The strain normal to the plane of CaMg2Sb2 (P-3m1) is to be brought to 0.5 %, with a tolerance of 0.1 %, by varying the biaxial strain in the (0001) plane. All values are obtained from PET-OMAD-S+D3(BJ) calculations in UPET. Calculations can be carried out at the following settings only: -1.5, -0.75, +0.75 and +1.5 %.

The search is begun at +1.5 %, where −1.0 % is found. It is known that a crystal that is stretched in a plane usually gets thinner across it. With the current value too low, the setting is therefore moved to +0.75 %, and −0.5 % is obtained. A straight-line estimate from the last two runs gives approximately −0.75 %. The nearest possible setting, −0.75 %, is taken, and a value of 0.5 % results. This is within the tolerance, and the search is ended.